Which of 13 crystals that contain oxygen has a density of 8.540 g/cm³, within 0.100 g/cm³? To find out, the density is calculated with revPBE in SIESTA, one candidate at a time.

For each candidate, the table below gives its mean atomic mass, which is known beforehand.

```
candidate,mean atomic mass (u)
LiNbO3 (R-3c),30
NbAlO4 (C2/m),31
Ba2Ti3PbO9 (P3m1),51
MgTiAl2O6 (R-3),22
Li2HfWO6 (P4/m),47
CdSi2GeO7 (C2),32
Ba2TiSnO6 (P4/mmm),54
MgSiO3 (C2/m),20
TaNbO5 (I4mm),51
Sr3V2O7 (I4/mmm),40
TiGeO4 (Cmmm),31
TiIrO3 (R3c),58
HfSi3O8 (R3m),33
```

Within crystals that contain oxygen, earlier results link a higher mean atomic mass to a higher density in most cases. That link steers the choice.

For Ba2TiSnO6, the first candidate, the result is 6.294 g/cm³. The result is too low. Aiming higher, we pick a candidate with a higher mean atomic mass, namely TiIrO3 with 58 u, and obtain 8.590 g/cm³. That matches the target of 8.540 g/cm³ within the tolerance, so the search ends with this crystal.